We have 9 crystals with the rock-salt structure and want one whose electronic permittivity is 2.35, give or take 0.03. The electronic permittivity is calculated with PBE+D3(BJ) in Quantum ESPRESSO, one candidate at a time. Here is the minimum direct gap of every candidate, as found in earlier calculations.

| candidate | minimum direct gap (eV) |
|---|---|
| KCl | 5.272 |
| NaI | 3.779 |
| CsF | 5.760 |
| NaH | 4.767 |
| CsCl | 5.004 |
| NaF | 6.256 |
| CsBr | 4.399 |
| MgO | 4.783 |
| CsI | 3.993 |

Among crystals with the rock-salt structure, a larger minimum direct gap has mostly gone with a lower electronic permittivity in earlier results, so that is our guide here. Our first calculation, for CsI, gives 2.80. That is too high, so we moved to a crystal with a larger minimum direct gap: NaH, at 4.767 eV. It gives 3.14. Contrary to the rule of thumb, NaH took us further from the target. Clearly the minimum direct gap doesn't decide everything, and the search goes on. To bring the value down to the target, we chose a crystal with a larger minimum direct gap, namely NaF at 6.256 eV. The result is 1.87. Drawing a straight line through the two latest results, the target should sit at a minimum direct gap of roughly 5.693 eV. Among those left, CsF is nearest at 5.760 eV. Its result is 2.33. This is the one we were looking for, found after four runs.